The aim here is to find the pressure at which Ta2NbCo9 (P4/mmm) has a mean nearest-neighbour distance of 2.5035 Å to within 0.0030 Å. We address this with PBEsol in GPAW 26.7.0. Runs are available at 0, 5, 10 and 15 GPa and at no other settings.

Our first calculation was done at 0 GPa. It yields 2.5400 Å. The value so far is too high. Since pressure usually brings the atoms closer together, the next run moved to 10 GPa, which gave 2.5108 Å. We are closer now but not there yet, so we went on to 15 GPa and found 2.4978 Å. The target of 2.5035 Å is bracketed by the results for 10 GPa and 15 GPa, adjacent settings, but both miss the tolerance. The best available choice is 15 GPa, giving 2.4978 Å. Drawing a straight line between the two results, the target would be reached at about 12.8 GPa.

For reference, every run discussed so far is collected below in the order it was made.

\begin{tabular}{lr}
\hline
pressure (GPa) & mean nearest-neighbour distance (Å) \\
\hline
0 & 2.5400 \\
10 & 2.5108 \\
15 & 2.4978 \\
\hline
\end{tabular}